Target: a minimum direct gap of 2.43 eV, within 0.20 eV, among 13 crystals of three elements. Calculations are vdW-DF-C09 in SIESTA 5.4.2, one candidate per run. All geometries come from an earlier relaxation with PBE.

Candidates with their mean atomic mass, known in advance:

| candidate | structure | mean atomic mass (u) |
|---|---|---|
| ZrSi3O8 | R3m | 25.29 |
| Si3GeO8 | R3m | 23.74 |
| Si3SnO8 | R3m | 27.58 |
| Rb2PtF6 | P-3m1 | 53.33 |
| ZrTiO4 | P2/c | 33.85 |
| V3Bi3N8 | Pm | 63.70 |
| ScInO3 | C2/m | 41.55 |
| BaTiO3 | P6_3/mmc | 46.64 |
| Cd4Te3Se | R3m | 113.93 |
| NbBiO4 | P-4m2 | 60.98 |
| Si2GeC3 | P3m1 | 27.47 |
| YNbO4 | Cmmm | 40.97 |
| LaLuO3 | I4/mcm | 72.38 |

For crystals of three elements, earlier results suggest that when the mean atomic mass is higher, the minimum direct gap is mostly smaller. That guides my next pick.

1. Starting with Si3SnO8, I get a minimum direct gap of 2.96 eV.
2. To bring the value down I chose YNbO4, whose mean atomic mass of 40.97 u is higher. Its result is 2.25 eV.

Good enough: this crystal meets the target, and it took two runs.